Searching among crystals of space group Immm for a chosen transverse speed of sound

Calculations with PET-OMat-S, run in UPET, are used here to find which of 14 crystals of space group Immm has a transverse speed of sound of 3.16 km/s, within a tolerance of 0.10 km/s, testing one candidate at a time. The starting point is the mean nearest-neighbour distance of each candidate, which earlier calculations have already supplied:

```
candidate  mean nearest-neighbour distance (Å)
Ru2MoSi6                                2.5075
Zr2HfN3                                 2.2670
AgW3                                    2.6978
GaIn2As2P                               2.6938
Y2Ni2Ge                                 2.6534
NbWSi2                                  2.5437
ZrNbB4                                  2.0369
Zr3Ti2N5                                2.1933
CaMg3H8                                 1.9733
Mg2MnSe3                                2.7368
Ga4InN5                                 2.1246
Sc2MnS3                                 2.5791
CuAg3Sn2                                2.8256
SnPb2Se2S                               3.0071
```

Among crystals of space group Immm, a larger mean nearest-neighbour distance has mostly gone together with a lower transverse speed of sound in earlier results, and the search makes use of this.

1. For CuAg3Sn2, tried first, the transverse speed of sound is 1.61 km/s.
2. Too low, so we move to a smaller mean nearest-neighbour distance. The choice is NbWSi2, whose mean nearest-neighbour distance is 2.5437 Å, and its result is 2.74 km/s.
3. Following a straight line through the latest pair of results gives a mean nearest-neighbour distance of about 2.4389 Å. At 2.5075 Å, Ru2MoSi6 is the closest candidate left, and it gives 3.21 km/s.

That result lies within the tolerance, which makes this crystal the one being sought. The search ends after three runs.